The task is to find the pressure at which Li2S (antifluorite) has a volume per atom of 14.326 Å³, to within 0.100 Å³. The calculations use CHGNet 0.3.0 in the chgnet package. Only the following settings are available for runs: 0, 3, 6 and 12 GPa.

At 0 GPa, the starting point, the result is 15.440 Å³.

Here pressure lowers the volume per atom. With the value so far too high, that places the next run at 6 GPa, and the result there is 13.570 Å³.

A straight line through the last two runs reaches the target at about 3.6 GPa. The nearest available setting is 3 GPa, which gives 14.322 Å³.

We have reached the target of 14.326 Å³ within the tolerance, which ends the search.

The runs discussed so far are summarised below, in the sequence in which they were performed.

| pressure (GPa) | volume per atom (Å³) |
|---|---|
| 0 | 15.440 |
| 6 | 13.570 |
| 3 | 14.322 |